## Tuning the mean nearest-neighbour distance of MgVCu2O4 (P-6m2) by biaxial strain in the (0001) plane

For MgVCu2O4 (P-6m2), we seek the biaxial strain in the (0001) plane giving a mean nearest-neighbour distance of 1.934 Å, with a tolerance of 0.001 Å, from PBE calculations carried out in VASP. Calculations are available only at -1.5, -1, -0.5 and 0 %.

The calculation at 0 %, the starting point, gives 1.938 Å.

The value so far is too high. Since stretching a crystal usually moves its atoms apart, the next run used -0.5 %, which gave 1.934 Å.

This result lies within the tolerance, which ends the search after two runs.